Tuning the band gap of AlGa3P4 (Amm2) by varying the share of Ga replaced by In

The aim of this part was to find the share of Ga replaced by In at which the band gap of AlGa3P4 (Amm2) reached 0.988 eV, within 0.020 eV. To answer this, calculations were run with PBE in the unnamed code. Calculations could be done only for the settings 0, 33.3, 66.7 and 100 %, and no values between or beyond these were available.

The first run, at 33.3 %, gave 1.070 eV. The value was above the target. Since one run could not show the direction, a second run was made at 66.7 %, which gave 0.987 eV. Since this lay within the tolerance, no further runs were needed, and two runs had been made in total.